My aim was a crystal with a Fermi velocity of 4.706 ×10⁵ m/s, within 0.200 ×10⁵ m/s, chosen from 11 crystals that contain cobalt. I calculated each candidate's Fermi velocity in turn with MS2 in GPAW 26.7.0. I started from earlier calculations, which provide the volume per atom of every candidate, as listed below.

\begin{tabular}{lr}
\hline
candidate & volume per atom (Å³) \\
\hline
AlCoCu (I4mm) & 11.544 \\
NbCo2Ir (P4/mmm) & 12.704 \\
CoSi2 (fluorite) & 12.659 \\
TiCo2Ir (P4/mmm) & 12.171 \\
HfCo (CsCl type) & 15.557 \\
TaCo2Ir (P4/mmm) & 12.694 \\
AlCoAg (I4mm) & 13.458 \\
CoPt (P4/mmm) & 13.334 \\
AlCo (CsCl type) & 11.308 \\
CrCo2Ge (Heusler) & 11.495 \\
Ga2CoRu (Heusler) & 12.560 \\
\hline
\end{tabular}

Earlier results offer a useful hint for crystals that contain cobalt. Those with a larger volume per atom mostly also have a higher Fermi velocity, so I chose with that in mind.

I started with AlCo, which gives 2.723 ×10⁵ m/s. The value is too low, so the next candidate has a larger volume per atom: NbCo2Ir, at 12.704 Å³, giving 3.836 ×10⁵ m/s. The linear estimate from the last two results is a volume per atom of about 13.795 Å³. AlCoAg, with 13.458 Å³, is nearest among those left and gives 4.656 ×10⁵ m/s. This crystal fits the target of 4.706 ×10⁵ m/s, and I stopped there after three runs.